Using the unnamed code with PBEsol, I determine at which strain along [1-100] under uniaxial stress the transverse strain of MoP (P6_3/mmc) is 0.345 %, to within 0.080 %. My calculations are restricted to the settings -3, -1.5, +1.5 and +3 %, so I cannot evaluate any value in between.

Run 1 is at +3 %. It gives -0.723 %. The last run left the value too low. Given that a crystal that is stretched in one direction usually shrinks across it, the next setting should be -1.5 %. With it I get 0.386 %. This is close enough to 0.345 %, so no further run is needed. Interpolated between the runs, the value of exactly 0.345 % lies at about -1.33 %.